# Finding the share of Cd replaced by Zn for a target mean nearest-neighbour distance in K2Cd2O3 (P2_1/c)

For K2Cd2O3 (P2_1/c), the share of Cd replaced by Zn is varied until the mean nearest-neighbour distance reaches 2.2772 Å, within 0.0100 Å. Each value comes from PBEsol in VASP. Only the settings 0, 25, 50, 75 and 100 % are available for runs.

At 0 %, the calculation gives 2.3091 Å. 25 % is tried next and gives 2.2345 Å. It was the only direction left, because the first run used an extreme setting and its value was too high. The search ends without a match. The target of 2.2772 Å falls between the results of the neighbouring settings 0 % and 25 %, and both miss it by more than the tolerance. 0 % comes closest, at 2.3091 Å. Linear interpolation puts the target near 11 %.